The target is a density of 7.41 g/cm³ for YZr3HfAlN2 (P3m1), with a tolerance of 0.04 g/cm³. The pressure is varied, and each setting is calculated with PBEsol in VASP 6.6.1. Only the values 0, 5, 10 and 15 GPa can be sampled in the calculations.

The first run, at 0 GPa, gives 7.11 g/cm³. The last value was too low. It is known that pressure raises the density. This points to 5 GPa as the next setting. The run gave 7.39 g/cm³. The result is within the tolerance, so the search stops. In total we made two runs.